Calculations with vdW-DF2 in SIESTA were run on one candidate at a time to find which of 11 crystals of three elements had a minimum direct gap of 4.7 eV, within 0.1 eV. The crystal structures had been relaxed with PBE before these calculations.

Each candidate is listed below with its mean atomic mass, which was known before the search.

| candidate | mean atomic mass (u) |
|---|---|
| Zn3CdO4 (Amm2) | 46.6 |
| GaInO3 (R-3) | 46.5 |
| SiGeO4 (C222_1) | 27.5 |
| LiPS3 (C2/m) | 26.8 |
| SrMoO4 (I4_1/a) | 41.3 |
| MgZn3O4 (P-43m) | 35.6 |
| MgTi2O5 (Cmcm) | 25.0 |
| Sc5GaN6 (C2/m) | 31.5 |
| Na3ICl2 (P-3m1) | 44.5 |
| K2HCl (R-3m) | 28.7 |
| MgSiN2 (Pna2_1) | 20.1 |

For crystals of three elements, earlier results indicated that minimum direct gap mostly fell as mean atomic mass rose, with a higher mean atomic mass giving a smaller minimum direct gap. Candidates were chosen accordingly. K2HCl was calculated first and gave 4.2 eV. Being too low, the value called for a crystal with a lower mean atomic mass. MgTi2O5, at 25.0 u, was chosen and gave 2.8 eV. Contrary to the rule of thumb, MgTi2O5 moved the result away from the target. This showed that mean atomic mass alone did not decide the outcome, and the search went on. Since the last result fell short of the target, MgSiN2 was tried next, as its mean atomic mass of 20.1 u was lower. It gave 4.7 eV. This crystal was accepted as the one sought, which ended the search.